Using PBEsol in the unnamed code, we determine at which biaxial strain in the (0001) plane the isotopically pure lattice thermal conductivity at 300 K of SiO2 (P3_221) comes to 3.6 W/(m K), within 0.2 W/(m K). Calculations are available only at the following settings: -2, -1, 0, +1 and +2 %.

The search starts at 0 %, and the value there is 5.2 W/(m K). The value is above the target. One run alone does not show the direction, so we try +1 % next and obtain 4.3 W/(m K). From the last two runs, a linear estimate places the target at roughly +1.8 %. The next run is at +2 %, the closest available setting, and yields 3.5 W/(m K). This is within the tolerance, so the search ends here.